### Search over share of Zn replaced by Hg for a target Grüneisen parameter in ZnSe (zinc blende)

The question was at which share of Zn replaced by Hg the Grüneisen parameter of ZnSe (zinc blende) reaches 0.59, within 0.03. We answered it with PBEsol calculations in VASP. The possible settings were 0, 25, 50 and 75 %, and runs were restricted to these.

Starting at 75 %, we obtained 0.49.

After the first run at the end of the range gave too low a value, the only settings left were on one side of it. We ran 50 % next. The result was 0.64.

No setting met the target. 50 % and 75 % are neighbours among the available settings and their results bracket 0.59, but neither was within the tolerance. The closest was 50 %, with 0.64. A straight line between the two results reaches the target at about 58 %.